CoCuAg (P3m1): the shear strain between [11-20] and [0001] at which a target mean nearest-neighbour distance is reached

The mean nearest-neighbour distance of CoCuAg (P3m1) is to be brought to 2.524 Å, within 0.001 Å, by choice of the shear strain between [11-20] and [0001]. Runs at several settings are calculated with PBEsol in VASP. Runs may be carried out at 0, +1.5, +3 and +4.5 %, and at no other settings.

The first run is made at 0 %, and 2.532 Å is obtained. Too high a value was returned by the first run, made at an extreme setting. This left settings on a single side, of which +3 % was taken next. It gave 2.517 Å. About +1.6 % is obtained as a linear estimate from the last two runs. +1.5 % is the nearest setting available, and 2.525 Å is found there. The result lies close enough to the target, and no further runs are needed. In total, three runs were made.